Screening crystals of space group R-3m by mean nearest-neighbour distance

I searched 11 crystals of space group R-3m for a mean nearest-neighbour distance of 2.2168 Å, allowing 0.0200 Å. The calculations were made with PET-OMAD-S+D3(BJ) in UPET 0.3.1, one candidate after another.

The mean atomic mass is already known for every candidate and is listed below:

| candidate | mean atomic mass (u) |
|---|---|
| CsAsF6 | 40 |
| ScGaN2 | 36 |
| ScInN2 | 47 |
| NaCoO2 | 28 |
| YCuO2 | 46 |
| LaOF | 58 |
| YScGa2N4 | 41 |
| Y2ScGaN4 | 44 |
| ScAlN2 | 25 |
| Sb2Te3 | 125 |
| YScIn2N4 | 52 |

Earlier results for crystals of space group R-3m show that those with a higher mean atomic mass mostly have a larger mean nearest-neighbour distance. I used this to guide the choice of candidates. For LaOF, the first candidate, the result was 2.4505 Å. The result being too high, the next candidate was ScGaN2, which has a lower mean atomic mass (36 u). It gave 2.1464 Å. From a linear estimate through the last two results, a mean atomic mass of about 41 u would be needed. The nearest candidate left was YScGa2N4, at 41 u, giving 2.1862 Å. That is too low, so I took a crystal with a higher mean atomic mass next: Y2ScGaN4, with a mean atomic mass of 44 u. It gave 2.2577 Å. I regret that the search ended without finding a crystal that meets the requirement. By the rule that guided it and by the results obtained, the mean atomic mass of the wanted crystal should fall between 41 u and 44 u. No untried candidate lies in that interval. Of all the crystals computed, YScGa2N4 came closest, with 2.1862 Å.